For Sc3Ga2InN6 (P3m1), we vary the biaxial strain in the (0001) plane and calculate the static permittivity with r2SCAN in the unnamed plane-wave code until it meets 44, within 1. We can run calculations only at -3.6, -2.4, -1.2 and 0 %.

The first run, at −1.2 %, gives 40. To find the direction after a result below the target, we run at −2.4 % and obtain 37.

A linear estimate from the last two runs puts the target near +0.4 %. We run at 0 %, the closest available setting, and obtain 44. With the result inside the tolerance around the target of 44, the search finishes after three runs.

All runs described above appear in the table below, in the order in which they ran.

| strain (%) | static relative permittivity |
|---|---|
| −1.2 | 40 |
| −2.4 | 37 |
| 0 | 44 |